Finding the thickness of a film with (10-10) faces that gives Ta2NbC3 (P-3m1) a chosen mean nearest-neighbour distance

This section looks for the thickness of a film with (10-10) faces that gives Ta2NbC3 (P-3m1) a mean nearest-neighbour distance of 2.124 Å, allowing a tolerance of 0.004 Å. The calculations were carried out with PET-OMat-S in UPET 0.3.1. Only a fixed set of settings was available for the calculations, namely 5.5, 8.2, 11 and 13.7 Å, so the answer has to be one of these.

At 5.5 Å, the first calculation gives 2.058 Å.

The first run used the setting at one end of the available range, and the value it gave was too low. This meant that only the settings on one side of it were left to try, so the next run used 11 Å, which gave 2.125 Å. The result is within the tolerance of the target, so the search finished after two runs.